Among 12 crystals of three elements, we look for a minimum direct gap of 1.700 eV, within 0.080 eV, by computing one candidate at a time with PBE+D3(BJ) in the unnamed plane-wave code.

We list the mean nearest-neighbour distance of all candidates, taken from earlier calculations, in the table below.

```
candidate         mean nearest-neighbour distance (Å)
NbInS4 (I-4)                                   2.3209
AlB5N6 (P-6m2)                                 1.5247
HfPtS4 (P2/m)                                  2.4446
InCuBr4 (P2/m)                                 2.6699
NaNbCl6 (P2_1/c)                               2.4143
As4S3O3 (C2)                                   1.9678
SiPbS4 (P-4m2)                                 2.3442
ZnSnO2 (Imma)                                  2.0711
GeAsSe (Pnna)                                  2.4132
GeSnF8 (C2/m)                                  1.8651
BiSI (Pnma)                                    2.8223
ScInSe3 (P3m1)                                 2.5880
```

The choice of candidates follows a trend seen in earlier results for crystals of three elements. In these, a larger mean nearest-neighbour distance usually comes with a smaller minimum direct gap.

1. The search begins with GeAsSe, which yields 1.344 eV.
2. The result lies below the target, which points to NbInS4 with its smaller mean nearest-neighbour distance of 2.3209 Å. It yields 1.230 eV.
3. The result for NbInS4 moves away from the target, against the rule of thumb, so the mean nearest-neighbour distance is not all that counts. We continue the search. To bring the value up, we move to ZnSnO2, which has a smaller mean nearest-neighbour distance (2.0711 Å). Its result is 1.711 eV.

This crystal fulfils the criterion, which concludes the search.